At what pressure does the volume per atom of Ge4Se3S (Pmm2) come to 20.301 Å³, within 0.100 Å³? To find out, calculations were run with rev-vdW-DF2 in VASP. Calculations are available only at the settings 0, 1.5, 3, 4.5 and 6 GPa.

A first calculation at 6 GPa gives a value of 19.718 Å³.

It is established that pressure lowers the volume per atom. Since the value so far is too low, the search moved to 4.5 GPa, where the calculation gave 20.235 Å³.

This is close enough to the target of 20.301 Å³, and the search stops.